### The mean nearest-neighbour distance of NiRu2 (P4/nmm) as a function of biaxial strain in the (100) plane

At what biaxial strain in the (100) plane is the mean nearest-neighbour distance of NiRu2 (P4/nmm) equal to 2.559 Å, within 0.003 Å? We settle this with PBEsol calculations in VASP. In this set of calculations, runs are possible at -2, -1, 0, +1 and +2 % and nowhere in between.

At 0 %, the first result is 2.548 Å.

We are too low at the moment. Recall that stretching a crystal usually moves its atoms apart. Following that, we try +1 % next, which gives 2.559 Å. That meets the target, so we stop after two runs.